## Setting the density of HgSiPN (P3m1) by varying the strain along [11-20] under uniaxial stress

Which strain along [11-20] under uniaxial stress gives HgSiPN (P3m1) a density of 6.611 g/cm³, within 0.005 g/cm³? We address this with rSCAN calculations in VASP 6.6.1. Calculations are available only at -1.5, -0.75, 0, +0.75 and +1.5 %.

At 0 %, the first calculation yields 6.585 g/cm³. The result to date is too low. The next step follows from the fact that stretching a crystal usually lowers its density. Setting -0.75 % gives 6.612 g/cm³.

The target, 6.611 g/cm³, is thus met within the tolerance. In total the search took two runs. Between the runs, interpolation gives about -0.722 % for exactly 6.611 g/cm³.